Picking one of the crystals that contain tin by its band gap

Using PBEsol in GPAW, the band gap of 15 crystals that contain tin is calculated one at a time until one comes to 1.5 eV, within 0.1 eV.

Here is the formation energy of each candidate, as known from earlier calculations:

\begin{tabular}{lrr}
\hline
candidate & structure & formation energy (eV/atom) \\
\hline
BaGa4Sn & P3m1 & -0.314 \\
K4SnS4 & P-43m & -0.976 \\
Ba2Sr2Zr2SnPbO12 & P-4m2 & -2.698 \\
KBa2Na3Sn2O8 & P1 & -1.845 \\
CoAg4PdSn2 & Pm & -0.015 \\
HfSn & P2\_13 & -0.365 \\
Si5SnC2 & P-42m & 0.369 \\
ZrHf2SnSe8 & I-42m & -0.915 \\
HfTiSn2O8 & P-1 & -2.488 \\
AuSn & P4/mmm & -0.070 \\
BaSnNCl & R3m & -0.820 \\
CdHgSnTe4 & I-4 & -0.198 \\
MgAl4SnO8 & C2/m & -2.443 \\
SiSn7 & P-43m & 0.053 \\
CaZr2SnO6 & P4/mmm & -2.802 \\
\hline
\end{tabular}

Among crystals that contain tin, a higher formation energy has mostly gone with a smaller band gap in earlier results. That helped decide which candidate to try.

I started with Ba2Sr2Zr2SnPbO12, which gave 2.4 eV.

Too high, so the search moved to a higher formation energy. The next candidate, KBa2Na3Sn2O8 with −1.845 eV/atom, gave 1.6 eV.

That matches the target of 1.5 eV within the tolerance, so this is the crystal I was looking for. It took two runs to find it.